This section searches 8 crystals with the half-Heusler structure for a crystal with a maximum zone-centre phonon frequency without LO shift of 336.49 cm⁻¹, to within 7.00 cm⁻¹. Each candidate in turn is calculated in GPAW with PW91. Each candidate's mean atomic mass is known beforehand and appears in the table below.

| candidate | mean atomic mass (u) |
|---|---|
| YPtSb | 135.2 |
| HfNiSn | 118.6 |
| TiNiSn | 75.1 |
| LiZnN | 28.8 |
| LuPtSb | 163.9 |
| NiPdSi | 64.4 |
| ZrNiSn | 89.5 |
| PdPtSi | 109.9 |

For crystals with the half-Heusler structure, earlier results link a higher mean atomic mass to a lower maximum zone-centre phonon frequency without LO shift in most cases. The choice of the next candidate follows this rule.

A first calculation, for YPtSb, yields a maximum zone-centre phonon frequency without LO shift of 174.15 cm⁻¹. With the last value too low, NiPdSi is taken next, as its mean atomic mass (64.4 u) is lower. The calculation yields 338.90 cm⁻¹. Since this falls within the tolerance, the search is complete and this crystal is the answer.